**Selecting from crystals of space group P2_1/m by band gap**

Calculations with r2SCAN+D3(BJ)-ATM in the unnamed code are used to find which of 10 crystals of space group P2_1/m has a band gap of 4.364 eV to within 0.200 eV, treating one candidate at a time.

Values of mean atomic mass, already available for each candidate, are as follows.

| candidate | mean atomic mass (u) |
|---|---|
| SnH9C3Cl | 14.2 |
| CdBiClO2 | 77.8 |
| As2SeSBr2 | 70.1 |
| ZrS3 | 46.9 |
| TaNbO5 | 50.6 |
| CdBiBrO2 | 86.7 |
| SnH9C3Br | 17.4 |
| La2Si2O7 | 40.5 |
| Nb2Se3 | 84.5 |
| SnH9C3I | 20.8 |

Earlier results for crystals of space group P2_1/m show that those with a higher mean atomic mass mostly have a smaller band gap. This guides the choice of candidates.

The first crystal taken up is CdBiBrO2, and its band gap is found to be 3.053 eV. Because the result lies below the target, the choice falls on a crystal with a lower mean atomic mass, namely CdBiClO2 (77.8 u). The calculated value is 3.501 eV. As the value is too low, a candidate with a lower mean atomic mass is selected, namely As2SeSBr2, with 70.1 u. Its result is 1.412 eV. Against the expected tendency, As2SeSBr2 takes the result further from the target. The mean atomic mass evidently does not determine the outcome alone, and the search goes on. To bring the result up, a candidate with a lower mean atomic mass is needed. The next calculation is for SnH9C3I, with a mean atomic mass of 20.8 u, and gives 4.336 eV. This satisfies the tolerance, so the crystal is the one sought. The search required four runs in total.